Among 13 crystals of space group P2/m, a crystal is sought whose volume per atom is 9.887 Å³ ± 0.500 Å³. Candidates are calculated one by one with MACE-MPA-0 in MACE. For every candidate the mean atomic mass is available in advance:

```
candidate   mean atomic mass (u)
BaZrAl4Ge4                 62.70
Ga3SbP2                    65.48
ZrTa2Mo3C6                 67.75
Ga5InN6                    45.62
Li2GaInO4                  32.80
Li3AuB4C4                  25.76
RbMg4ScAs4                 52.73
Ti3Al2Ga                   44.55
La4Se3O3                   84.05
IrMoTe2Se2                116.89
NbMo3                      95.19
Ca4SnPbO8                  43.87
Al8CoNi4Ag                 44.10
```

For crystals of space group P2/m, earlier results indicate that the volume per atom is mostly larger where the mean atomic mass is higher. The search uses this as a guide.

Starting with RbMg4ScAs4, the calculated volume per atom is 24.155 Å³. Too high. Next: Li3AuB4C4, with a lower mean atomic mass (25.76 u). Result: 8.552 Å³. From a straight line through the two latest results, the mean atomic mass sought is about 28.07 u, so Li2GaInO4, whose mean atomic mass of 32.80 u is nearest among those remaining, is calculated next. It gives 10.230 Å³. The tolerance is met, and this crystal is the one looked for. The search took three runs.